**Which of the crystals of space group I-4m2 has the wanted effective electron mass?**

Using SCAN calculations in VASP 6.6.1, one crystal at a time, we look among 9 crystals of space group I-4m2 for an effective electron mass of 0.473 mₑ, within 0.020 mₑ. The crystal structures used here had been relaxed beforehand with another method, PBEsol.

From earlier calculations we have the band gap for each candidate. These values are shown below.

| candidate | band gap (eV) |
|---|---|
| Al5SbAs2P2 | 1.171 |
| ScAl2N3 | 2.914 |
| Ga2InAs2P | 0.681 |
| Ga5SbAs2P2 | 0.717 |
| B5SbAs2P2 | 0.545 |
| KMnAuS2 | 0.608 |
| Zn5TeSe2S2 | 1.618 |
| AlIn2Sb2P | 0.472 |
| TaNbB2O8 | 3.425 |

Among crystals of space group I-4m2, earlier results show that a larger band gap mostly goes with a larger effective electron mass. This trend helps us decide which candidate to try next.

The search opens with Ga5SbAs2P2, whose effective electron mass is 0.060 mₑ. This is too low, so we turn to a crystal with a larger band gap: Al5SbAs2P2, whose band gap is 1.171 eV. It gives 0.365 mₑ. A linear estimate from the last two points places the target at a band gap of roughly 1.332 eV. We therefore take Zn5TeSe2S2 (1.618 eV), the nearest of those left, and obtain 0.140 mₑ. The result for Zn5TeSe2S2 moved away from the target, against the rule of thumb, so the band gap is not all that counts. We continue the search. We are below the target and therefore move to a larger band gap. For ScAl2N3, at 2.914 eV, we find 0.477 mₑ. With this result the search ends, since the crystal matches the target of 0.473 mₑ.